# A search among point defects in crystals that contain cobalt for a target change in volume per atom

This section searches 9 point defects in crystals that contain cobalt for one whose change in volume per atom equals 0.528 %, allowing a deviation of 0.080 %. Each candidate is calculated separately in VASP 6.6.1 with BEEF-vdW.

Values of the distance to the site's neighbours, obtained in earlier calculations, are available for all candidates and are given below.

```
candidate  crystal structure                      defect  mean distance to neighbours (Å)
Co5NiS8                F-43m  Cu-doped, cell of 56 atoms                             2.26
CoPtO2                  R-3m                      25% Ag                             2.14
Zr6In2Co               P-62m                    16.7% Mg                             3.13
AlCo2Si2               P-3m1  As-doped, cell of 45 atoms                             2.62
MnAlCo2              Heusler  Ir-doped, cell of 32 atoms                             2.54
AlCo               CsCl type  Zn-doped, cell of 32 atoms                             2.49
CoSi2               fluorite  Mg-doped, cell of 24 atoms                             2.44
V3Co                   Pm-3n  Cu-doped, cell of 32 atoms                             2.63
NbAlCo2              Heusler  Fe-doped, cell of 32 atoms                             2.58
```

Among point defects in crystals that contain cobalt, a larger distance to the site's neighbours has generally been found to accompany a smaller change in volume per atom in earlier results. The selection of candidates is guided accordingly.

Starting with As-doped AlCo2Si2, the calculated change in volume per atom is 0.690 %. Since the result exceeds the target, the next candidate is chosen with a larger distance to the site's neighbours. This is Cu-doped V3Co, with a distance to the site's neighbours of 2.63 Å, and its calculation yields 0.547 %. As this value is within the tolerance of the target, the search is concluded, and this crystal is the one sought.